For ZnCdSeS (P3m1), the aim was to find the biaxial strain in the (0001) plane at which the band gap reaches 2.467 eV, to within 0.008 eV. The calculations were made with PBE0 in VASP. The crystal structures had been relaxed beforehand with LDA. Runs are possible only at the following settings: -2.25, -1.5, -0.75 and 0 %.

The starting point was 0 %, where the result was 2.512 eV. With the extreme setting of the first run giving too high a result, every remaining candidate lay on a single side of it. Of these, −1.5 % was tried next, and the calculation returned 2.443 eV.

A linear estimate from the last two runs places the target at about −0.98 %. I ran the nearest available setting, −0.75 %, and obtained 2.481 eV. I was not able to find a setting that reaches the target. The results for −1.5 % and −0.75 %, which are adjacent among the available settings, bracket 2.467 eV without either being within the tolerance. The closest result is that of −0.75 %, 2.481 eV. On a straight line between the two, the target would be reached at about −1.03 %.